So for AgGaS2 (I-42d), we're looking for the thickness of a film with (110) faces where the band gap comes out at 2.5 eV, within 0.1 eV. The runs are PBEsol, done in VASP 6.6.1. Runs are possible at 4, 8, 12 and 16 Å. That's the full list.

Let's begin at 12 Å. We get 1.6 eV.
The value is too low. To see which way it moves, we need a second run. At 4 Å it's 2.5 eV.
That is within the tolerance. We stop here.